Target: a mean nearest-neighbour distance of 2.703 Å for ZrHf2SnSe8 (single layer), within 0.001 Å. The biaxial strain in its plane is varied in PET-OMat-S runs with UPET. The only available settings are -1, -0.5, 0, +0.5 and +1 %.

Starting at 0 % gives 2.699 Å. The value so far is too low. Since stretching a crystal usually moves its atoms apart, the next run uses +1 %, which gives 2.706 Å. Drawing a straight line through the last two results puts the target near +0.57 %. The closest available setting is +0.5 %, which gives 2.702 Å. That is close enough to the target of 2.703 Å, and the search stops after three runs.